Tuning the volume per atom of TiTaCo3Ru3 (P4mm) by biaxial strain in the (001) plane

For TiTaCo3Ru3 (P4mm), the biaxial strain in the (001) plane is sought at which the volume per atom equals 12.801 Å³ within a tolerance of 0.020 Å³. The volume per atom is calculated with r2SCAN using VASP 6.6.1. Calculations are available only at -3, -2, -1 and 0 %.

At 0 %, the starting point, the calculation gives 12.917 Å³. Because stretching a crystal usually gives it more volume, a value that is too high points to -1 % as the next setting. This run gives 12.813 Å³. This satisfies the tolerance. The search therefore ends, having required two runs in total.